Screening crystals that contain zinc for a chosen formation energy

There are 13 crystals that contain zinc to choose from. We want a formation energy of -2.4878 eV/atom, with a tolerance of 0.0800 eV/atom. SevenNet computes one candidate at a time with SevenNet-0. The volumes per atom below are taken from earlier calculations, one per candidate.

```
candidate,structure,volume per atom (Å³)
Ca3ZnS4,Pm-3m,21.93
CaZnO2,P3m1,15.15
MgZn3Cd2O6,R3,13.82
Zn2SiSnAs4,Ama2,24.50
MnZn4S5,P6_3mc,20.60
ZnAlGaO4,Imma,10.28
Zn3CdS4,Amm2,22.67
BaCaMg2Zn2,Amm2,27.06
Zn2SiSnO6,P2_1/c,9.95
ZnCd2Te3,P-3m1,27.25
ZrZnO3,R-3,12.13
Zn4TeSe3,P-43m,25.08
Zn4SiGeO8,P3m1,11.42
```

The choice rests on earlier results for crystals that contain zinc. There, a larger volume per atom mostly comes with a higher formation energy. First candidate: CaZnO2, with a formation energy of -2.0953 eV/atom. The result lies above the target. So we move to a smaller volume per atom. ZrZnO3, with 12.13 Å³, gives -2.4956 eV/atom. This crystal meets the target of -2.4878 eV/atom. The search stops here.